Target: a product of resistivity and mean free path of 9.5 ×10⁻¹⁶ Ω m² within 0.3 ×10⁻¹⁶ Ω m², among 11 crystals of space group P4/mmm. Each candidate is calculated in turn with r2SCAN in VASP.

Below are the volumes per atom of all candidates, as calculated earlier.

```
candidate  volume per atom (Å³)
LiCu                      12.56
In2Co                     19.22
AlRu3W2                   14.30
TiTa2Ru3                  15.31
TiTaAl2                   16.33
TiAl2Ru3                  13.68
TiTaRu2                   15.09
PdPt                      15.11
TiAl3                     16.12
PtRh                      14.54
AgPd2Sn                   16.93
```

In earlier results for crystals of space group P4/mmm, volumes per atom and products of resistivity and mean free path mostly rise together: a larger volume per atom usually means a larger product of resistivity and mean free path. This guides the choice. First candidate: PtRh, 3.4 ×10⁻¹⁶ Ω m². Since the target is undershot, the next candidate is In2Co, whose volume per atom is larger at 19.22 Å³, and it returns 10.9 ×10⁻¹⁶ Ω m². Above the target, so a smaller volume per atom is tried next. AgPd2Sn, at 16.93 Å³, gives 9.4 ×10⁻¹⁶ Ω m². This crystal is the one looked for, and the search ends here.